Goal: find among 11 crystals that contain germanium one with an effective electron mass of 0.29 mₑ within 0.01 mₑ. Candidates are calculated one after another using PBEsol in GPAW 26.7.0. The crystal structures were relaxed beforehand with r2SCAN. The band gap of each candidate is known from earlier calculations. The table below lists them.

| candidate | band gap (eV) |
|---|---|
| SiGeO4 (P2_1/c) | 2.9 |
| ZrGe2SnO6 (Fm-3m) | 1.6 |
| ScInSiGeO7 (P1) | 3.2 |
| Si2GePbO8 (P3m1) | 1.4 |
| Zn2GeSn2O8 (C2/m) | 1.1 |
| SiGe3O8 (C2) | 3.8 |
| ZnGeAsP (P-4) | 0.8 |
| SiGeSn2O8 (Immm) | 1.3 |
| Cd2GeSn2O8 (C2/m) | 0.7 |
| NaAgGeS3 (P2_1) | 1.4 |
| Ge7C5 (R3) | 0.5 |

Among crystals that contain germanium, a larger band gap mostly goes with a larger effective electron mass. This is known from earlier results. The search uses it to pick candidates.

The search starts with ZnGeAsP, which gives 0.06 mₑ. That is too low. Next comes a crystal with a larger band gap: SiGeO4, at 2.9 eV. It gives 0.36 mₑ. Too high. So the next pick has a smaller band gap. ZrGe2SnO6, with 1.6 eV, gives 0.30 mₑ. This crystal fits. The search is complete after three runs.